For AlIn3O6 (R3), I searched for the share of In replaced by Ga that gives a volume per atom of 11.3 Å³ within 0.1 Å³, using LDA in VASP 6.6.1. There are no runs outside 0, 33.3, 66.7 and 100 %, so intermediate settings cannot be checked.

I began at 66.7 % and got 9.9 Å³. That is too low, and one run does not show which direction helps, so I ran 33.3 % as well: 10.6 Å³.

Not far enough yet, so further along at 0 %. Result: 11.3 Å³. The target was 11.3 Å³, and this result is within the tolerance, which ends the search.